Band gap across crystals of space group I-4m2 and the search for a target value

We want to find, among 11 crystals of space group I-4m2, one with a band gap of 1.310 eV, give or take 0.070 eV. I calculate the band gap with MS2 in GPAW for one candidate after the other. The crystal structures were relaxed beforehand with a different method, r2SCAN.

Below, each candidate is listed with its mean atomic mass, which was known beforehand.

```
candidate	mean atomic mass (u)
Ti2Mo2CN	52.3
AlIn2AsP2	65.6
Zn3TeS2	64.6
ZrGeO4	38.0
Ge5Sn	80.3
Cd3TeS2	88.2
Ga3As2N	62.2
GeSb2Te2Se2	104.2
MgZn2O3	33.8
AlGa2AsP2	50.5
GeBi2Te2Se2	129.1
```

Earlier results for crystals of space group I-4m2 show that those with a higher mean atomic mass mostly have a smaller band gap, so I used that to guide the choice. First came Zn3TeS2. Its band gap came out at 1.427 eV. Too high, so the search moved to a higher mean atomic mass. The next candidate, AlIn2AsP2 with 65.6 u, gave 1.312 eV. That matches the target of 1.310 eV within the tolerance, so this is the crystal I was looking for. It took two runs to find it.